Adjustment of share of Te replaced by Se to reach a target lattice parameter c in CdTe (wurtzite)

The question considered here is the share of Te replaced by Se at which CdTe (wurtzite) attains a lattice parameter c of 7.05 Å, with a tolerance of 0.02 Å. Calculations with PBEsol, carried out in SIESTA, are used to answer it. Calculations are available only at 0, 25, 62.5, 87.5 and 100 %.

The first run, at 0 %, gives 7.55 Å.

A value that is too high at the very edge of the range leaves only one direction open. Accordingly, 25 % is tried next, with a result of 7.42 Å.

The last two results, joined by a straight line, point to about 96 %. The nearest available setting is used, at 100 %, and gives 7.06 Å.

With this result inside the tolerance, the search is complete after three runs.

The table below summarises every run described above, in the sequence in which it was performed.

| share replaced (%) | c (Å) |
|---|---|
| 0 | 7.55 |
| 25 | 7.42 |
| 100 | 7.06 |